**Finding the right share of Ni replaced by Fe for a chosen mean nearest-neighbour distance in Ni (fcc)**

At which share of Ni replaced by Fe does the mean nearest-neighbour distance of Ni (fcc) reach 2.503 Å, give or take 0.003 Å? Calculations with EAM in LAMMPS 22 Jul 2025 can answer that. The choice is limited to the settings that can actually be calculated, namely 0, 25, 50 and 75 %.

To begin with, a run at 75 % gives 2.541 Å. The opening run sat at one end of the range of settings, and its value was too high. With only one direction left to explore, we move to 50 %, which produces 2.511 Å. That was a step the right way, but not a big enough one. At 0 %, further along, the result is 2.489 Å. The last two runs, joined by a straight line, reach the target at roughly 32 %. So the next run is at 25 %, the nearest setting available, giving 2.504 Å. That is within the tolerance, so the search ends here after four runs.

All of the runs mentioned so far are collected below, in the order they were done.

```
share replaced (%)  mean nearest-neighbour distance (Å)
75                                                2.541
50                                                2.511
0                                                 2.489
25                                                2.504
```